Using PET-OMat-S+D3(BJ) in UPET, we search for the pressure that brings the density of CsLiCoF4 (P4/mmm) to 4.25 g/cm³, accepting any result within 0.02 g/cm³. The calculations can be done at 0, 1.5, 3 and 4.5 GPa and at no other settings.

A first run at 0 GPa yields 3.95 g/cm³. Our current value was too low. Physics helps here: pressure raises the density. That fixes the side of the next setting, 3 GPa, and the run there gave 4.25 g/cm³. That meets the target of 4.25 g/cm³ within the tolerance, which ends the search after two runs.